### Tuning the volume per atom of AlP (zinc blende) by strain along [110] under uniaxial stress

At which strain along [110] under uniaxial stress does the volume per atom of AlP (zinc blende) reach 20.366 Å³, within 0.010 Å³? PET-OMAD-S calculations in UPET are used to find out. Calculations are available only at -1, 0, +1 and +2 %.

Starting from +1 % gives 20.552 Å³. The search moves to 0 %, because the value is too high and stretching a crystal usually gives it more volume. The result there is 20.464 Å³. A straight line through the last two results puts the target near -1.1 %. We run the nearest available setting, -1 %, and get 20.363 Å³. The tolerance is met, and the search concludes.

Below is a list of all runs, from first to last.

```
strain (%)  volume per atom (Å³)
1                         20.552
0                         20.464
-1                        20.363
```